A step-by-step screen of crystals of three elements for a wanted band gap

Our question is which of 12 crystals of three elements has a band gap of 1.8 eV, allowing a tolerance of 0.2 eV. We calculate the band gap with PBE0@PBE in GPAW, one candidate after another. It is important to know that the atomic positions and cell shapes came from an earlier relaxation with r2SCAN. The table below gives the mean atomic mass of each candidate, a value we already know before the search begins.

\begin{tabular}{lr}
\hline
candidate & mean atomic mass (u) \\
\hline
Al3SbAs2 (C222\_1) & 58.76 \\
HfGeO4 (I4\_1/a) & 52.52 \\
Cd3HgS4 (Cm) & 83.26 \\
In2HgSe4 (I-4) & 106.59 \\
Al5BN6 (P3m1) & 19.15 \\
LuYO3 (C2/m) & 62.37 \\
HfSn3O8 (P2) & 55.22 \\
CdHgS2 (R3m) & 94.28 \\
K2SeBr6 (Fm-3m) & 70.73 \\
Al2InP3 (P3m1) & 43.62 \\
Rb2PtI6 (Fm-3m) & 125.27 \\
HfSnO4 (Pmma) & 60.20 \\
\hline
\end{tabular}

We can let earlier results guide the search. Among crystals of three elements, those with a higher mean atomic mass have mostly shown a smaller band gap.

1. A first calculation for Al3SbAs2 gives 2.5 eV.
2. The result is too high. Following our rule, we turn to K2SeBr6, which has a higher mean atomic mass of 70.73 u, and obtain 3.1 eV.
3. The rule of thumb did not work for K2SeBr6, whose result lies further from the target. The mean atomic mass is evidently not the whole story, and we keep searching. To bring the value down toward the target, we pick a crystal with a higher mean atomic mass, namely CdHgS2 with 94.28 u. It yields 1.7 eV.

Since this result falls within the tolerance, we have found the crystal that matches 1.8 eV, after three runs.